This section searches 8 crystals of space group Pm for a shear modulus of 12.39 GPa within 1.00 GPa, calculating one candidate at a time with PET-OMat-S+D3(BJ) in UPET 0.3.1. Earlier calculations provide the mean nearest-neighbour distance for all candidates. These values are collected below.

```
candidate     mean nearest-neighbour distance (Å)
Mn2Cd4Te3Se3                               2.6373
BiSb3Te4Se2                                2.9465
Si3Ge2SnN8                                 1.7772
Bi3SbS4Br4                                 2.7400
ZnCd3Se3S                                  2.5003
W3MoTe2Se3S3                               2.4914
CsSrI2Cl                                   3.1483
Ga4SbAsP2                                  2.4070
```

In earlier results for crystals of space group Pm, the mean nearest-neighbour distance and the shear modulus mostly move in opposite directions, a larger mean nearest-neighbour distance corresponding to a lower shear modulus. This trend directs the search.

The first candidate is ZnCd3Se3S, whose shear modulus comes out as 17.08 GPa. Since the value is too high, the search moves to a larger mean nearest-neighbour distance and takes Mn2Cd4Te3Se3 (2.6373 Å), which yields 11.88 GPa. This is the crystal that was looked for, and the search stops here.